Among 14 crystals that contain hafnium, we look for one with a Fermi velocity of 9.117 ×10⁵ m/s, to within 0.200 ×10⁵ m/s. Calculations use AM05 in SIESTA 5.4.2, one candidate per run. Earlier calculations give the following values of volume per atom for the candidates:

```
candidate	structure	volume per atom (Å³)
Hf2Cu	I4/mmm	17.9
HfMoN2	P4/mmm	10.7
HfN	rock salt	11.4
Hf2Hg	I4/mmm	20.6
HfWSi	I4mm	16.4
ScHfRu2	P4/mmm	16.2
HfTaC2	P4/mmm	11.5
YHfRu2	P4/mmm	17.7
ZrHfSiB	P4/mmm	16.4
ZrHf	WC type	22.1
Hf2CN	P4/mmm	11.8
HfAu	CsCl type	18.8
HfInCu2	Heusler	15.7
HfW	P4/mmm	18.2
```

Earlier results for crystals that contain hafnium show that those with a larger volume per atom mostly have a lower Fermi velocity. We use this to guide the choice.

First up is ZrHfSiB, which gives 6.770 ×10⁵ m/s.

That's too low, so next is a crystal with a smaller volume per atom: Hf2CN, at 11.8 Å³. It gives 9.219 ×10⁵ m/s.

This is the crystal we were looking for, so the search ends here.